## Screening crystals of space group I4/mmm by formation energy

Question: which of 10 crystals of space group I4/mmm has a formation energy of -3.2717 eV/atom, within 0.1000 eV/atom? We calculate the formation energy with MS1 in VASP 6.6.1, one candidate at a time. From earlier calculations, the mean nearest-neighbour distance of each candidate is already known:

```
candidate      mean nearest-neighbour distance (Å)
Ba3In2O6                                    2.2615
Ba2ZrO4                                     2.2571
Ca2ZrO4                                     2.1057
Ba3Ga2O6                                    2.1631
Ba4ZrHfTi2O12                               2.1837
Ba3Tl2O6                                    2.3086
TiCo2Si2                                    2.3196
ZrPb2O4                                     2.1671
ZrCo2Si2                                    2.3544
VCo2Si2                                     2.2960
```

Earlier results on crystals of space group I4/mmm link the two properties. Where the mean nearest-neighbour distance is larger, the formation energy is mostly higher as well, and this guides which candidate to try.

1. We start with Ba4ZrHfTi2O12, which gives -3.3817 eV/atom.
2. The result is below the target, so we move to a larger mean nearest-neighbour distance. Ba2ZrO4 has 2.2571 Å and gives -3.2641 eV/atom.

That settles it. This crystal is the one looked for.